Which of these 15 crystals that contain sulfur reaches a band gap of 1.965 eV (within 0.100 eV)? We check one candidate after another with G0W0@r2SCAN calculations in VASP. The crystal structures had been relaxed with r2SCAN+D3(BJ) before these calculations.

Here are the candidates with their known mean atomic mass:

```
candidate	mean atomic mass (u)
AlIn7S8 (Cm)	68.0
Hf2Sn2SeS7 (P3m1)	74.8
AlPS4 (I222)	31.0
WMoS4 (Cm)	68.0
Sn4TeS7 (P3m1)	68.9
ZrS2 (R-3m)	51.8
WMo3Se4S4 (Cm)	76.3
H5C4SNO4 (P-1)	10.9
BPS4 (I222)	28.3
Zr3SeS5 (R3)	57.0
WMo3SeS7 (Cm)	64.6
WMo3Se6S2 (Cm)	84.1
WS2 (R3m)	82.7
WMo3S8 (Imm2)	60.7
GaInSeS2 (Cmc2_1)	65.5
```

In earlier results for crystals that contain sulfur, the crystals with a smaller band gap were mostly the ones with a higher mean atomic mass, so we use the mean atomic mass to guide the search. The first candidate is WMo3SeS7, and its band gap comes out as 1.325 eV. To bring the value up, we choose a crystal with a lower mean atomic mass, namely Zr3SeS5 (57.0 u). The result is 1.770 eV. A straight line through the last two results puts the target at a mean atomic mass of about 53.7 u. Of the candidates left, ZrS2 comes nearest (51.8 u), and it gives 1.905 eV. This crystal meets the target of 1.965 eV within the tolerance, and the search ends.